Goal: the volume per atom where SnSe (rock salt)'s band gap comes to 0.30 eV, within 0.02 eV. Calculations are done with revPBE in VASP. The available settings are 25.636, 26.18, 26.726, 27.271, 27.816, 28.362 and 28.907 Å³, and no others.

The first run is at 27.816 Å³. It gives 0.47 eV. This is too high. One run does not show which way to go. So a second run is made at 26.726 Å³. It gives 0.65 eV.

A straight line through the last two runs reaches the target at about 28.85 Å³. The nearest available setting is 28.907 Å³. It gives 0.31 eV. That is close enough. The search took three runs.